At which share of Bi replaced by Sb does InBi (P4/nmm) have a lattice parameter c of 4.919 Å? A deviation of up to 0.008 Å is accepted. The search uses OFR2 calculations run in VASP 6.6.1. Calculations can be performed at 0, 25, 50, 75 and 100 % and at no other setting.

The search starts at 0 %. The result is 5.063 Å. Step one took the extreme setting. The value came out too high. This leaves settings on a single side. 50 % is chosen next. The result is 4.977 Å.

A straight line through the last two runs reaches the target at about 84 %. The nearest available setting is 75 %. It gives 4.943 Å. Drawing a straight line through the last two runs puts the target at about 93 %. The run is made at 100 %, as close as possible. It gives 4.903 Å. The settings 75 % and 100 % are neighbours in the range. The target of 4.919 Å lies between their results. Neither result is within the tolerance. The closer one is 100 %, with 4.903 Å. A straight line between the two results reaches the target at about 90 %.